Which of 10 films that contain oxygen has an electron affinity of 4.504 eV, within 0.100 eV? The candidates were calculated one at a time with r2SCAN in VASP to answer this. The calculations start from structures that had already been relaxed with PBEsol.

Earlier calculations give the band gap of every candidate, and these values are collected in the following table.

```
candidate,crystal structure,film,band gap (eV)
TiZnO3(10-11),R-3,8.4 Å,3.1
Cd2As2SeO6(110),–,"11 Å, Se at the surface",2.1
TiO2(001),–,"7 Å, O at the surface",1.9
K2SeCl2O5(010),–,"11 Å, Se at the surface",2.6
HfTiO4(010),P2_12_12,10.1 Å,3.2
V2O5(010),Pmmn,17.3 Å,1.3
AgIO4(100),I-42m,5.2 Å,1.3
Zr4HfO10(101),I4/m,8.5 Å,4.4
Gd2O3(0001),P-3m1,11.7 Å,4.2
Li2PdO2(010),Immm,7.6 Å,1.4
```

Earlier results for films that contain oxygen show that those with a larger band gap mostly have a smaller electron affinity, and this guided the choice of candidates.

1. Starting with Gd2O3(0001), the calculation yields 1.980 eV.
2. Being too low, the result leads to TiO2(001), a candidate with a smaller band gap of 1.9 eV. Its calculation gives 4.561 eV.

This is the crystal that was sought, and the search ends here.